**A survey of point defects in crystals that contain oxygen for a chosen change in volume per atom**

Calculations with MACE-MPA-0 in MACE are used to identify which of 10 point defects in crystals that contain oxygen reaches a change in volume per atom of 2.061 %, within 0.200 %, by taking the candidates one at a time.

Earlier calculations give the distance to the site's neighbours of each candidate, and these values are listed in the table below.

```
candidate  crystal structure                                            defect  mean distance to neighbours (Å)
ScGaO3                  C2/m                                           8.33% N                           1.9803
MgZnO2                  P3m1                                          12.5% Ga                           1.9098
LuTaO4                  P2/c                        Hf-doped, cell of 24 atoms                           2.1033
Zn2Sn3O8              P6_3mc                        Bi-doped, cell of 26 atoms                           2.4379
Zn2SiSnO6             P2_1/c                        Ge-doped, cell of 40 atoms                           1.9104
CaTiO3                  Pnma                        Ta-doped, cell of 40 atoms                           1.9950
CrIn2TeO8               Cmmm                        Br-doped, cell of 24 atoms                           2.3669
LiCoO2                  R-3m  12.5% Pb, +2% biaxial strain in the (0001) plane                           2.3581
MgMoO4                  C2/m                         W-doped, cell of 24 atoms                           1.8155
Mg2Zn3O5                 R3m                                           6.67% F                           2.2167
```

In earlier results for point defects in crystals that contain oxygen, a larger distance to the site's neighbours has mostly been accompanied by a larger change in volume per atom. We use this trend to decide which of the candidates to examine. The search begins with Ge-doped Zn2SiSnO6, which yields 1.502 %. The result falls short of the target. We therefore choose ScGaO3 with 8.33% N, with its larger distance to the site's neighbours of 1.9803 Å, and the calculation gives 0.589 %. ScGaO3 with 8.33% N brings the value further from the target, contrary to the guide. The distance to the site's neighbours is therefore not all that counts, and the search continues. Since the value lies below the target, we turn to a crystal with a larger distance to the site's neighbours, namely Hf-doped LuTaO4 with 2.1033 Å, and obtain 1.639 %. A straight line through the last two results puts the target at a distance to the site's neighbours of about 2.1527 Å. Of the candidates left, Mg2Zn3O5 with 6.67% F comes nearest, at 2.2167 Å, and it gives 2.031 %. With that, the search is over, since this crystal matches the target within the tolerance after four runs.